Runs with LDA in GPAW are used to find the share of Sb replaced by As at which Al3GaSb4 (P-43m) has a density of 4.179 g/cm³, to within 0.030 g/cm³. Calculations are available only at the following settings: 0, 25, 50, 75 and 100 %.

The first run, at 50 %, gives 4.487 g/cm³. This is too high, and one run does not show which way to move, so a second run is made at 25 %. It gives 4.605 g/cm³. The change was in the wrong direction. Going to the other side, to 75 %, gives 4.345 g/cm³. That moved towards the target without reaching it, so the search goes further, to 100 %, which gives 4.179 g/cm³. This value is acceptable, being within the tolerance, and the search concludes with four runs in all.

The following table gives each of these runs in turn, in the order in which they were carried out.

| share replaced (%) | density (g/cm³) |
|---|---|
| 50 | 4.487 |
| 25 | 4.605 |
| 75 | 4.345 |
| 100 | 4.179 |